The question is which share of Hg replaced by Mg brings the lattice parameter a of HgTe (zinc blende) to 6.5029 Å, within 0.0040 Å. Calculations with PBEsol in VASP answer it. The set of possible settings is limited to 0, 25, 50, 75 and 100 %.

Starting at 50 % yields 6.4775 Å.
That is too low. The direction is not yet clear, so a second run follows at 0 %. It gives 6.5175 Å.
A straight line through the last two runs reaches the target near 18 %. The nearest available setting is 25 %. It gives 6.5001 Å.
This is close enough to 6.5029 Å. The search is complete.